To find which of 8 crystals of space group R-3m has an effective electron mass of 0.26 mₑ within 0.01 mₑ, calculations with LAK in VASP were carried out candidate by candidate. The candidates are listed below together with their band gap, as determined in earlier calculations.

| candidate | band gap (eV) |
|---|---|
| YGaN2 | 2.156 |
| SrMgS2 | 3.360 |
| HfSnO4 | 3.096 |
| ZnPbS2 | 0.886 |
| AlIn3N4 | 1.420 |
| HfGeO4 | 2.205 |
| HfSiO4 | 2.344 |
| K4CdAs2 | 0.991 |

Among crystals of space group R-3m, a larger band gap has been found in earlier results to go mostly with a larger effective electron mass, and the choice of candidates was guided accordingly.

The calculation for HfSnO4, taken first, gave 0.38 mₑ.

As the value exceeded the target, HfSiO4, whose band gap is smaller at 2.344 eV, was calculated next and gave 0.89 mₑ.

Contrary to expectation, the result for HfSiO4 lies further from the target, so the band gap alone is not decisive. Further candidates were then calculated. A crystal with a smaller band gap was needed after this high value, and K4CdAs2, at 0.991 eV, was calculated, giving 0.26 mₑ.

The result matches the target of 0.26 mₑ, and the search among the crystals was ended.